We ask at which share of O replaced by S the density of BaTiO3 (cubic perovskite) reaches 5.880 g/cm³, within 0.090 g/cm³, and answer with MACE-MPA-0 calculations in MACE. We treat the settings as a discrete list: 0, 33.3, 66.7, 83.3 and 100 %. A run at any value outside this list is not possible.

We begin at 100 %, which gives 4.169 g/cm³. Our first choice is the setting at one end of the range, and the result is too low. Only one side is left to search. We continue with 83.3 %, which gives 4.320 g/cm³. The value approaches the target but does not reach it. At 66.7 %, further along, we get 4.496 g/cm³. The last step goes the right way but not far enough, so we move on to 33.3 %. It gives 5.045 g/cm³. That brings us closer without reaching the target. We go further, to 0 %, which gives 5.910 g/cm³. The result matches 5.880 g/cm³ within the tolerance, which ends the search.

All runs from the steps above appear below, listed in the order we made them.

| share replaced (%) | density (g/cm³) |
|---|---|
| 100 | 4.169 |
| 83.3 | 4.320 |
| 66.7 | 4.496 |
| 33.3 | 5.045 |
| 0 | 5.910 |